## Biaxial strain in the (010) plane required for a given density of states near the Fermi level of TiTaAl6 (Cmmm)

This search looks for the biaxial strain in the (010) plane that gives TiTaAl6 (Cmmm) a density of states near the Fermi level of 0.255 states/eV per atom, allowing 0.005 states/eV per atom. All runs are done in CP2K with rev-vdW-DF2. Before these calculations, all structures had been relaxed with r2SCAN. The settings at which a run can be performed are -3, -1.5, 0, +1.5 and +3 %, and no intermediate values are available.

Run 1 is made at -1.5 %. Result: 0.273 states/eV per atom. Too high. A second run at 0 % is needed to see which way the value moves. It gives 0.295 states/eV per atom. Fitting a straight line to the last two results puts the target near -2.7 %. The run is made at -3 %, the nearest available setting, and gives 0.254 states/eV per atom. The result matches 0.255 states/eV per atom within the tolerance. The search ends here.